**Adjustment of thickness of a film with (001) faces to obtain a prescribed minimum direct gap for TiO2 (rutile)**

The thickness of a film with (001) faces at which the minimum direct gap of TiO2 (rutile) equals 2.373 eV within 0.030 eV is sought. Calculations are carried out with LDA in the unnamed code. No setting other than 5.8, 8.8, 11.7 and 14.6 Å can be used in a run.

Starting at 14.6 Å, the first result is 2.265 eV. The first run was made at the extreme setting of the range, and the value obtained there was too low. Only settings on one side remain, so 11.7 Å is run next. It gives 2.365 eV. The target is thereby met within the tolerance, so no further runs are made.